Among 9 crystals that contain bismuth, one is sought whose band gap lies within 0.07 eV of 3.21 eV. Candidates are calculated one after the other, using B3LYP in VASP 6.6.1. Before these calculations, each structure had been relaxed with PBE. The mean atomic mass of each candidate is already known and listed below.

| candidate | mean atomic mass (u) |
|---|---|
| CuBiSeO (P4/nmm) | 91.87 |
| ScAl2BiO6 (R3) | 40.39 |
| Li2NbBiO6 (Amm2) | 41.18 |
| Bi2SeO2 (I4/mmm) | 105.79 |
| Li2BiAsO6 (R3) | 39.38 |
| AlFeBi2O6 (R3) | 59.68 |
| ScBiO3 (P3m1) | 60.39 |
| GeSnBi2Sb2Te8 (P2) | 133.83 |
| ScBiO3 (P6_3/mmc) | 60.39 |

Among crystals that contain bismuth, those with a higher mean atomic mass mostly have a smaller band gap. The search uses this as a guide. The search starts with CuBiSeO. The result is 1.54 eV. This is too low. A crystal with a lower mean atomic mass is next: Li2NbBiO6, with 41.18 u. It gives 2.09 eV. The result is below the target. The next candidate should have a lower mean atomic mass. Li2BiAsO6, at 39.38 u, gives 3.22 eV. The crystal meets the target. No further candidates are needed.